Which of 10 crystals that contain gallium has a formation energy of -0.8730 eV/atom, to within 0.0600 eV/atom? Calculations with PBEsol in VASP, one candidate at a time, answer this. We already have the mean atomic mass for all the candidates. It is given in the table below.

| candidate | structure | mean atomic mass (u) |
|---|---|---|
| Sc3AlGaN5 | I4mm | 30.16 |
| MnGaCo2 | Heusler | 60.63 |
| Al2GaIn2Sb3As2 | Pm | 86.85 |
| Ga5GeSn2 | P3m1 | 82.33 |
| YAl6GaIn4N12 | P1 | 39.50 |
| GaSiP | R3m | 42.93 |
| Al3GaIn4P8 | P3m1 | 53.61 |
| Ga2InAs2N | P3m1 | 69.69 |
| NaGaO2 | R-3m | 31.18 |
| Ga3B2SbAs3N3 | P31m | 51.61 |

In earlier work on crystals that contain gallium, the formation energy has generally been higher where the mean atomic mass is higher, so we pick candidates with that in mind. The first candidate is Sc3AlGaN5, and its formation energy comes out as -1.4636 eV/atom. Too low, then, so we look for a higher mean atomic mass and pick Ga3B2SbAs3N3 (51.61 u). The result is 0.0066 eV/atom. The linear estimate from the last two results is a mean atomic mass of about 38.78 u. The closest remaining candidate is YAl6GaIn4N12, at 39.50 u, which gives -0.8777 eV/atom. The result meets the target of -0.8730 eV/atom, so this is the crystal we wanted.